### Finding a chosen band gap among crystals of space group I-42d

Using VASP with PBE0, candidates among 10 crystals of space group I-42d are calculated one by one until one has a band gap of 1.937 eV, within 0.050 eV. All calculations start from structures relaxed with HSE06.

Already available for all candidates is the mean atomic mass:

```
candidate	mean atomic mass (u)
GaCuTe2	97
InAgSe2	95
GaCuS2	49
AlCuTe2	86
InAgS2	72
ScAgS2	54
CaPbP2	77
ZnSnP2	62
GaCuSe2	73
MgPbP2	73
```

Choice of candidate uses a trend from earlier results: among crystals of space group I-42d, those with a higher mean atomic mass mostly have a smaller band gap.

Run 1 is GaCuS2. Result: 2.858 eV. The result is above target. Next comes GaCuSe2, whose mean atomic mass is higher at 73 u, and it gives 1.970 eV. Match found. The search ends with this crystal.